The question addressed was at which biaxial strain in the (0001) plane the volume per atom of Zr3Te2S (R32) attains 22.664 Å³, within 0.050 Å³. It was answered by PET-OMat-S calculations performed with UPET. Calculations can be performed only at the following settings: -0.8, 0, +0.8 and +1.6 %.

At +0.8 %, a value of 22.526 Å³ was obtained in the first run. So far the result is too low. It is known that stretching a crystal usually gives it more volume. Accordingly, +1.6 % is chosen as the next setting, and 22.753 Å³ is obtained. The search is ended without a suitable setting. For the neighbouring settings +0.8 % and +1.6 %, results on either side of 22.664 Å³ were obtained, and neither lies within the tolerance. The nearest result, 22.753 Å³, was given by +1.6 %. Linear interpolation between the two places the target at about +1.29 %.